We have 14 crystals that contain phosphorus to choose from. We want one with a density of 4.3 g/cm³, give or take 0.1 g/cm³. Each candidate is calculated in turn with PET-MAD-S 1.6 in UPET. For each candidate we already know the mean atomic mass. The table lists it.

```
candidate,structure,mean atomic mass (u)
GaIn2As2P,Cm,80.03
AlGa3Sb2P2,Amm2,67.70
Al2PN,P4/mmm,24.74
Ta3NbAs3P,C2,111.44
Al2In8Sb3AsP6,Pm,79.93
Ca4NbPS8,C2/m,38.62
In2AsP,C2,83.88
BaSn2AsP,P4mm,96.13
In6PN5,Cm,65.83
SrCaPCl,P4/mmm,48.53
Li3PO4,Pmn2_1,14.47
GaP,WC type,50.35
AlGa5P6,Cm,46.79
AlGa4As2P3,R3m,54.86
```

Earlier results for crystals that contain phosphorus link the two properties: a higher mean atomic mass mostly comes with a higher density. This holds for crystals that contain phosphorus, and we use it to guide the choice.

1. We begin with Li3PO4 and get 2.5 g/cm³.
2. This is too low, so we go to a crystal with a higher mean atomic mass. That is AlGa5P6, with 46.79 u. Its result is 3.8 g/cm³.
3. A straight line through the last two results puts the target at a mean atomic mass of about 59.22 u. Of the crystals left, AlGa4As2P3 comes nearest, at 54.86 u. It gives 4.3 g/cm³.

The search is over after three runs: this crystal is the one we were looking for.